**Adjusting strain along [0001] under uniaxial stress to reach a given volume per atom in BN (wurtzite)**

Task: find the strain along [0001] under uniaxial stress at which the volume per atom of BN (wurtzite) reaches 6.070 Å³, within 0.009 Å³. Calculations with PBEsol in VASP 6.6.1 answer this. Only the following settings are available for runs: 0, +1.2, +2.4 and +3.6 %.

Starting at 0 % gives 5.886 Å³. Stretching a crystal usually gives it more volume. As the value is too low, +1.2 % is the next setting to try. It gives 5.948 Å³.

A straight line through the last two runs reaches the target near +3.6 %. The nearest available setting, +3.6 %, gives 6.076 Å³. The target is met within the tolerance, which ends the search.